This search seeks the biaxial strain in the (0001) plane for which the density of Al5InSb6 (P31m) equals 4.28 g/cm³ within 0.01 g/cm³. All runs are PET-OMat-S calculations in UPET. Only the settings -2, -1, 0, +1 and +2 % are available for calculation.

A first calculation at 0 % gives 4.35 g/cm³. The search has so far given a value that is too high. We used the fact that stretching a crystal usually lowers its density to choose the next setting. That setting is +1 %. The result is 4.28 g/cm³. This is within the tolerance. The search is complete.